A screen of crystals that contain copper by maximum zone-centre phonon frequency without LO shift

The runs below search 10 crystals that contain copper for one whose maximum zone-centre phonon frequency without LO shift is 431.23 cm⁻¹, allowing 4.00 cm⁻¹ either way. Each run covers one candidate and uses SevenNet-l3i5 in SevenNet 0.13.0. The table below lists the mean atomic mass of each candidate, which was known before the search began.

| candidate | mean atomic mass (u) |
|---|---|
| BaCuSnS4 (I4mm) | 64.0 |
| AlCu2Pt (Cmmm) | 87.3 |
| Cu3Pd3Si2 (Pmmm) | 70.8 |
| CaZrCu2Sn2 (R3m) | 82.6 |
| YGaCu2S4 (I-4) | 51.7 |
| Cu2AuSn (P-6m2) | 110.7 |
| GaCuS2 (P6_3/mmc) | 49.3 |
| Zr2CuPt (P4/mmm) | 110.3 |
| Cu12W (Im-3) | 72.8 |
| Cu4AgIr (Pm) | 92.4 |

Among crystals that contain copper, earlier results suggest that the maximum zone-centre phonon frequency without LO shift mostly falls as the mean atomic mass rises. The search uses this to choose the next candidate.

Cu4AgIr is calculated first, with a result of 236.26 cm⁻¹.

To bring the result up, the search picks a crystal with a lower mean atomic mass: GaCuS2 (49.3 u). It gives 430.98 cm⁻¹.

The search stops here, since this crystal is the one that was looked for.